Finding the share of P replaced by As that gives Cd2SiGeP4 (I-4) its target effective hole mass

At which share of P replaced by As does the effective hole mass of Cd2SiGeP4 (I-4) hit 0.11 mₑ, within 0.01 mₑ? We find out by running r2SCAN calculations in the unnamed plane-wave code. We can run the calculations at 0, 25, 50, 75 and 100 % and at no other settings.

We start at 50 % and get 0.20 mₑ. Since the result is too high and a single run gives no direction, we add a run at 25 %, which gives 0.23 mₑ.

That was the wrong direction, so the following run is at 100 % instead. It gives 0.11 mₑ. Good enough: it is inside the tolerance band around 0.11 mₑ, so no further runs are needed.